**The electron affinity of CdSb2 (Pna2_1) as a function of thickness of a film with (100) faces: locating the target**

For CdSb2 (Pna2_1), we are looking for the thickness of a film with (100) faces that gives an electron affinity of 3.629 eV within 0.010 eV. Each run is a PBE calculation in VASP. For now, the set of settings we can run is limited to 5.7, 11.3, 17 and 22.7 Å.

First up is the run at 22.7 Å, which gives 3.732 eV. A value that is too high from the very end of the range narrows things down to one side. Our next run therefore used 17 Å, and it returned 3.628 eV. That is within the tolerance, so the search ends here after two runs.